This brief seeks the share of In replaced by Al that brings the lattice parameter a of GaInSb2 (P3m1) to 4.45 Å within 0.01 Å, using PBEsol in VASP 6.6.1. No settings other than 0, 33.3, 66.7 and 100 % are available for calculation.

First run: 4.37 Å at 66.7 %.

This lies below the target, and one point gives no direction. A second run at 0 % returns 4.45 Å.

The search ends at 0 %: 4.45 Å, within tolerance, after two runs.